There are 10 crystals of four elements to choose from. We look for one with an effective electron mass of 1.01 mₑ, within 0.04 mₑ. The effective electron mass is calculated with PBEsol in VASP, one candidate at a time. We start from known values. The table shows the band gap of each candidate, taken from earlier calculations.

```
candidate            band gap (eV)
NaLiCrO4 (Cmcm)              2.599
ScIn2B3N6 (P31m)             1.606
MgCuHBr2 (P2/m)              1.399
Mg2SiSnO6 (Cm)               2.119
RbNaSeO4 (P-3m1)             3.552
Hf2CoAuSn2 (R3m)             0.780
ScGaIn2N4 (Pm)               0.967
LiLaTi2O6 (Amm2)             2.340
Cs2Pb2I3Cl3 (P-4m2)          1.450
AlCdSbSe (R3m)               0.384
```

Among crystals of four elements, a larger band gap mostly goes with a larger effective electron mass. This is known from earlier results. It guides the choice of candidates.

Cs2Pb2I3Cl3 is calculated first. Its effective electron mass is 0.35 mₑ. We are below the target. Next is ScIn2B3N6, with a larger band gap of 1.606 eV. Its result is 0.49 mₑ. Too low. We move to a larger band gap and choose Mg2SiSnO6 (2.119 eV). The result is 0.40 mₑ. The result for Mg2SiSnO6 moved away from the target. This goes against the rule of thumb. So the band gap is not all that counts. We continue the search. We are below the target. Next is NaLiCrO4, with a larger band gap of 2.599 eV. Its result is 5.44 mₑ. A linear estimate from the last two results points to a band gap near 2.177 eV. The closest remaining candidate is LiLaTi2O6 (2.340 eV). The result is 1.05 mₑ. The tolerance is met. We have found the crystal we were looking for.